Among 12 films that contain iridium, the aim is to find one with a density of states near the Fermi level of 0.614 states/eV per atom, within 0.030 states/eV per atom, by calculating the density of states near the Fermi level with r2SCAN in VASP 6.6.1 for one candidate after another. Earlier calculations provide the mean nearest-neighbour distance for every candidate, as collected in the following table.

| candidate | crystal structure | film | mean nearest-neighbour distance (Å) |
|---|---|---|---|
| PdIrGe(100) | P4/nmm | 9.6 Å | 2.4401 |
| NiIrSiGe(110) | Pmm2 | 6.8 Å | 2.3744 |
| PdIr5(10-10) | P-3m1 | 9.4 Å | 2.6460 |
| Ba2IrO4(001) | I4/mmm | 6.6 Å | 2.2471 |
| IrRu3(100) | Imm2 | 8.1 Å | 2.5715 |
| IrGe(010) | Pnma | 3.6 Å | 2.4205 |
| IrWO4(010) | Cmmm | 10.0 Å | 1.9624 |
| CdIr4(10-11) | R-3m | 9.5 Å | 2.6509 |
| IrRu(10-10) | P-3m1 | 7.0 Å | 2.6020 |
| TiIrSi2(010) | Pmc2_1 | 13.9 Å | 2.3963 |
| Ta2NbIr(110) | Heusler | 6.8 Å | 2.7216 |
| PtIrSiGe(100) | Pmn2_1 | 5.4 Å | 2.3891 |

Among films that contain iridium, a larger mean nearest-neighbour distance has mostly gone with a higher density of states near the Fermi level in earlier results, and this guides the search.

1. For IrWO4(010), the first candidate, the result is 0.358 states/eV per atom.
2. With the result below the target, Ba2IrO4(001) is chosen for its larger mean nearest-neighbour distance of 2.2471 Å. It gives 0.523 states/eV per atom.
3. Linear estimation from the last two results suggests a mean nearest-neighbour distance of about 2.4041 Å. Nearest among those left is TiIrSi2(010), with 2.3963 Å, which gives 0.565 states/eV per atom.
4. Taking a straight line through the last two results, a mean nearest-neighbour distance of about 2.5704 Å should meet the target. This makes IrRu3(100), at 2.5715 Å, the next choice, and it gives 1.442 states/eV per atom.
5. A straight line through the last two results puts the target at a mean nearest-neighbour distance of about 2.4061 Å. Of those left, IrGe(010) comes nearest (2.4205 Å), and it gives 0.617 states/eV per atom.

Since this is within the tolerance of the target value, this crystal is the one that was looked for, found after five runs.